For InBN2 (P-4m2), the strain along [001] under uniaxial stress is sought at which the minimum direct gap equals 0.880 eV to within 0.020 eV. The minimum direct gap is calculated with PBEsol using PySCF 2.15.1. The structures used here are those obtained from a relaxation with r2SCAN. The accessible settings are limited to -1.5, 0, +1.5 and +3 %, and the answer is therefore confined to these values.

The initial run at 0 % returned 0.783 eV. The value falls short of the target, and one run alone does not indicate the direction. A second run at -1.5 % gave 0.883 eV. The result agrees with the target of 0.880 eV within the tolerance, so no further runs are needed. The search took two runs. For a result of exactly 0.880 eV, interpolation between the runs indicates about -1.45 %.